Here we have 11 crystals of space group P-43m, and we want the one whose mean nearest-neighbour distance is 2.8229 Å, give or take 0.0300 Å. The mean nearest-neighbour distance of each candidate gets calculated with SevenNet-0 in SevenNet, one after the other. For every candidate, we already know the mean atomic mass, listed here:

| candidate | mean atomic mass (u) |
|---|---|
| MnAgPtPb | 141.27 |
| Ti4H7F | 18.13 |
| Sc3InN4 | 38.21 |
| Hf4Ni4Si3Pb | 103.35 |
| Al4SbAs3 | 56.81 |
| GePb4C3 | 117.18 |
| GaIn3Sb4 | 112.65 |
| SiGe7 | 67.06 |
| Al4Sb3P | 63.02 |
| Al3GaP4 | 34.32 |
| Cu4I3Cl | 83.79 |

Going by earlier results for crystals of space group P-43m, those whose mean atomic mass is higher mostly have a mean nearest-neighbour distance that is larger. That steers the next pick.

We start with SiGe7, whose mean nearest-neighbour distance comes out as 2.4527 Å.

The result lies below the target. The next candidate therefore has a higher mean atomic mass, namely GePb4C3 at 117.18 u, and gives 2.4169 Å.

Here the rule of thumb fails, since GePb4C3 ends up further from the target, so something besides the mean atomic mass plays a part. Because the result is too low, we choose MnAgPtPb, whose mean atomic mass of 141.27 u is higher. Its result is 2.8313 Å.

Here we have it: this crystal is the one we wanted.